The biaxial strain in the (0001) plane at which ZnTe (wurtzite) reaches a target mean nearest-neighbour distance

The question here is which biaxial strain in the (0001) plane gives ZnTe (wurtzite) a mean nearest-neighbour distance of 2.617 Å, to within 0.002 Å. Calculations with r2SCAN, run in GPAW, are used to answer it. Within this protocol, a run can be made at each of -1.5, 0, +1.5 and +3 %, and at no setting outside this list.

Run 1 is made at 0 %. It gives 2.639 Å. The present result is too high, and stretching a crystal usually moves its atoms apart. This points to -1.5 % as the next setting. There the value comes out at 2.616 Å. This value satisfies the tolerance, so the protocol stops at this point.